The biaxial strain in the (100) plane at which the mean nearest-neighbour distance of Al8Cu3Pt (C222) attains 2.5267 Å, to within 0.0006 Å, is to be determined. For this purpose, calculations are carried out with PET-OMAD-S using UPET. The settings open to calculation are restricted to -3, -2, -1 and 0 %.

The starting point is 0 %, for which 2.5309 Å is found.
The value obtained so far is too high. Since stretching a crystal usually moves its atoms apart, the next run is made at −1 %, which gives 2.5269 Å.
With this result the target of 2.5267 Å is reached within the tolerance, and the search is ended.